## Finding the crystal among crystals of space group I-4m2 with the wanted longitudinal speed of sound

The task is to pick out, from 17 crystals of space group I-4m2, one with a longitudinal speed of sound of 3.911 km/s within 0.200 km/s. The candidates are calculated singly with PBEsol in the unnamed code. Each candidate's mean atomic mass is known in advance, and the list is below.

```
candidate  mean atomic mass (u)
AlGa2P3                      43
Hf2TiTaN4                    80
CuAg2Sn                      99
TaAl2Ru                      84
Hf2TiSiO8                    47
MgZn4S5                      45
InAgAu2                     154
Zr2HfNbN4                    64
VWC                          82
ZrTi2WC4                     52
AlGa2As3                     65
Hf2TiNbN4                    69
GaIn2As2N                    77
Cd5Se2S3                     82
AlCuRu2                      73
Zr2HfTiN4                    58
Zr2Mo2CN                     67
```

In earlier results for crystals of space group I-4m2, those with a higher mean atomic mass have tended to show a lower longitudinal speed of sound, and we use that to choose the next candidate. We began with GaIn2As2N, whose longitudinal speed of sound comes out at 4.559 km/s. To bring the value down to the target, we chose a crystal with a higher mean atomic mass, namely TaAl2Ru at 84 u. The result is 5.423 km/s. With TaAl2Ru, the value went the wrong way. So the mean atomic mass is only part of the picture, and we continue. To bring the value down to the target, we chose a crystal with a higher mean atomic mass, namely CuAg2Sn at 99 u. The result is 3.761 km/s. So this is the crystal we were looking for, and the search ends after three runs.